Finding the strain along [110] under uniaxial stress that gives TeSe (P4/mmm) a chosen Fermi velocity

The strain along [110] under uniaxial stress is varied until the Fermi velocity of TeSe (P4/mmm), calculated with LDA (VWN) in FLEUR, lies within 0.04 ×10⁵ m/s of 14.46 ×10⁵ m/s. These calculations use structures previously relaxed with PBEsol. Calculations are available only at -2.25, -1.5, -0.75 and 0 %.

The first run, at 0 %, gives 14.69 ×10⁵ m/s.
At the first setting, which lies at one end of those available, the value is too high. It follows that the next candidate is -1.5 %. This run gives 14.24 ×10⁵ m/s.
The last two runs, joined by a straight line, point to about -0.77 %. At -0.75 %, the nearest available setting, the value is 14.47 ×10⁵ m/s.
This is within the tolerance, so the search ends after three runs.